This protocol describes a search for the pressure at which the lattice parameter c of Zr4As4C (I4/mmm) equals 21.486 Å within 0.010 Å. All runs use PBEsol in VASP 6.6.1. Each run must use one of the settings 0, 0.5, 1 and 2 GPa. Other settings are not available.

Run 1 is made at 0 GPa. Result: 21.559 Å. Known from physics: pressure usually shortens the lattice parameters. With the current value too high, the search moves to 1 GPa and obtains 21.413 Å. The last two runs, joined by a straight line, point to roughly 0.50 GPa. At 0.5 GPa, the nearest setting available, the result is 21.487 Å. This lies within the tolerance around the target of 21.486 Å, so the search ends after three runs.